For TiVCN (P4/mmm), the strain along [001] under uniaxial stress is sought at which the volume per atom equals 9.23 Å³ within 0.01 Å³. The search uses PBEsol as implemented in VASP. Calculations can be run only at the following settings: 0, +1, +2 and +3 %.

Run one is made at 0 % and gives 9.10 Å³. The value so far is too low. Since stretching a crystal usually gives it more volume, the next setting lies on the side this indicates, and +1 % gives 9.16 Å³. Fitting a straight line to the last two results puts the target at roughly +2.2 %. The closest setting that can be used is +2 %, and it gives 9.23 Å³. With this the target of 9.23 Å³ is met to within tolerance, and no further runs are needed.